This entry searches 14 crystals of space group P-4m2 for one whose formation energy is −1.08 eV/atom to within 0.08 eV/atom. Candidates are calculated one after another with PBEsol, using SIESTA 5.4.2. The following table lists the candidates with the mean atomic mass of each, taken as known.

| candidate | mean atomic mass (u) |
|---|---|
| GaAlN2 | 31.18 |
| Cd3Cu7Ag2 | 83.15 |
| Y2Fe2S3O3 | 43.37 |
| HfVS4 | 59.61 |
| Ca2Si3Pb3 | 98.25 |
| Ca2Ge3Pb3 | 114.96 |
| Y2Co2S3O3 | 43.99 |
| Fe2Co3Pd3 | 75.97 |
| Y2Mn2S3O3 | 43.19 |
| Ca2Sn3Pb3 | 132.24 |
| Ga6BiSbAs4 | 87.40 |
| Hf3GeO8 | 61.34 |
| TiAl3Co3W | 61.18 |
| RbScNiN2 | 43.43 |

The choice is guided by earlier results for crystals of space group P-4m2, in which the mean atomic mass and the formation energy mostly rise together.

The crystal Ca2Ge3Pb3 comes first, and its formation energy turns out to be −0.30 eV/atom. To bring the result down, a crystal with a lower mean atomic mass is needed, and Ga6BiSbAs4, with a mean atomic mass of 87.40 u, gives −0.19 eV/atom. The rule of thumb fails for Ga6BiSbAs4, whose result lies further from the target than before. Evidently the mean atomic mass is not the only factor, and the search proceeds. To bring the result down, a crystal with a lower mean atomic mass is needed, and HfVS4, with a mean atomic mass of 59.61 u, gives −1.02 eV/atom. This result lies within the tolerance, and the crystal is the one sought.